**Targeting a given effective electron mass within single layers**

The candidates are 16 single layers, and the target is an effective electron mass of 0.422 mₑ, within 0.020 mₑ. Calculations with LDA in GPAW treat them one at a time. Structural relaxation preceded these calculations and used r2SCAN+D3(BJ).

Earlier calculations give the minimum direct gap of each candidate, listed in the table below.

```
candidate    minimum direct gap (eV)
PtSnS4                           1.6
Sb6Te4Se4S                       1.0
InS                              1.8
WMoSe4                           1.5
BiSb5Te7Se2                      0.9
PtO2                             2.1
Cd3Br4Cl2                        3.5
BiBr3                            3.0
BiSb5Te9                         1.0
GaSe                             2.0
WS2                              1.9
Ga4Se3S                          2.1
Bi3SbTe3Se3                      1.1
SbI3                             2.3
GaIn3Se4                         1.5
HfSe2                            1.3
```

Earlier results for single layers show that those with a larger minimum direct gap mostly have a larger effective electron mass, and this guides the choice of candidates. The first candidate is GaSe, with an effective electron mass of 0.145 mₑ. With the result below the target, the search moves to a larger minimum direct gap and takes SbI3 (2.3 eV), which gives 0.412 mₑ. With this result the crystal sought is found, and no further candidates are examined.